The aim is to find which of 15 films with (11-20) faces has an electron affinity of 4.071 eV, to within 0.060 eV. The electron affinity is calculated for one candidate at a time with LDA in VASP. For reference, the table below lists the band gap of every candidate from previous calculations.

| candidate | crystal structure | film | band gap (eV) |
|---|---|---|---|
| Zn4SeS3(11-20) | P3m1 | 7.6 Å | 2.525 |
| YScAlN3(11-20) | P3m1 | 4.7 Å | 0.572 |
| GeSn(11-20) | R-3m | 8.5 Å, H-capped | 0.487 |
| AlBAs2(11-20) | R3m | 9.1 Å | 0.339 |
| Mg3ZnO4(11-20) | P3m1 | 8.0 Å | 2.311 |
| AlGaInAs3(11-20) | – | 8 Å, As at the surface | 1.001 |
| InCuO2(11-20) | P6_3/mmc | 6.6 Å | 0.405 |
| Mg2SeS(11-20) | R3m | 10.1 Å | 2.834 |
| InAgAsI(11-20) | R3m | 6.5 Å | 0.928 |
| Ga2In2As3P(11-20) | R3m | 4.1 Å | 1.535 |
| ScAlO3(11-20) | R3c | 10.1 Å | 3.894 |
| AlIn4As2P3(11-20) | R3m | 8.2 Å | 1.147 |
| Zn2SeS(11-20) | P3m1 | 7.7 Å | 2.349 |
| ZnSiAsP(11-20) | R3m | 3.8 Å | 1.350 |
| SiSn2C(11-20) | R3m | 3.8 Å | 0.273 |

Earlier results for films with (11-20) faces show that those with a larger band gap mostly have a smaller electron affinity, which guides the choice of candidate.

The first candidate is YScAlN3(11-20), with an electron affinity of 3.123 eV.

The result falls short of the target, so a crystal with a smaller band gap is needed. SiSn2C(11-20), with 0.273 eV, gives 4.414 eV.

A straight line through the last two results puts the target at a band gap of about 0.352 eV. Of the candidates left, AlBAs2(11-20) comes nearest (0.339 eV), and it gives 4.754 eV.

The result for AlBAs2(11-20) moved away from the target, against the rule of thumb, so the band gap is not all that counts. As the result is too high, the search moves to a larger band gap, choosing GeSn(11-20) (0.487 eV). This gives 4.106 eV.

That matches the target of 4.071 eV, and the search stops after four runs.